We have 10 crystals of space group P1 and want one with a band gap of 2.0 eV, allowing 0.1 eV. Calculations with LAK in VASP 6.6.1 are made for one candidate at a time. We did not relax the structures with the same method: that step had already been done with PBE.

Each candidate's mean atomic mass is already available. The table below collects these values.

| candidate | mean atomic mass (u) |
|---|---|
| Co2NiCu3Ir2 | 94 |
| Pd4AsP3Br4 | 76 |
| Ga6AsP4N | 53 |
| ZrSi2GeN4O2 | 31 |
| RbKIn2B2P4H2O18 | 26 |
| Na2BiSbO4 | 55 |
| Si2GePbN4O2 | 42 |
| AlGa2In3N6 | 50 |
| ZrHf2SnSe8 | 100 |
| Al2CuAgSe2S2 | 56 |

A useful guide comes from earlier results for crystals of space group P1. Those with a higher mean atomic mass mostly have a smaller band gap, so we pick candidates with this in mind.

Our first candidate, ZrHf2SnSe8, has a band gap of 0.6 eV. The result is below the target. We therefore try Pd4AsP3Br4, with a lower mean atomic mass of 76 u, and obtain 0.2 eV. The result for Pd4AsP3Br4 moved away from the target, against the rule of thumb, so the mean atomic mass is not all that counts. We continue the search. We fall short of the target, so the next candidate is AlGa2In3N6, with a lower mean atomic mass of 50 u. Its result is 1.5 eV. A linear estimate from the last two results points to a mean atomic mass of about 40 u. Of those left, Si2GePbN4O2 is nearest at 42 u. It gives 2.0 eV. The search is finished, since this crystal comes close enough to 2.0 eV. It took four runs.